Which of the crystals of space group Cm reaches a target mean nearest-neighbour distance

We search among 13 crystals of space group Cm for one with a mean nearest-neighbour distance of 2.8054 Å within 0.0300 Å, computing one candidate at a time with PBE in VASP.

Each candidate comes with a known mean atomic mass, as listed here:

```
candidate,mean atomic mass (u)
AlGaInP3,50.74
MnFeAs2O6,35.66
Y2GaInN4,52.30
Co5Cu,59.70
Si6Sn5C,64.51
In5As4P,90.48
SnGeSiC,57.86
AlGa4In2AuSb8,106.66
Al3InSb2P2,62.65
NbVO5,31.98
Sr2Sn2As3Cl3,74.38
Ga3In2As2P3,68.16
Si2GeSnC2,45.26
```

Earlier results for crystals of space group Cm show that those with a higher mean atomic mass mostly have a larger mean nearest-neighbour distance. This guides the choice of the next candidate.

For Co5Cu, the first candidate, we obtain a mean nearest-neighbour distance of 2.4633 Å. To raise the result, we pick Sr2Sn2As3Cl3, whose mean atomic mass is higher at 74.38 u. The calculation gives 2.8009 Å. With its value inside the tolerance around the target of 2.8054 Å, this crystal completes the search after two runs.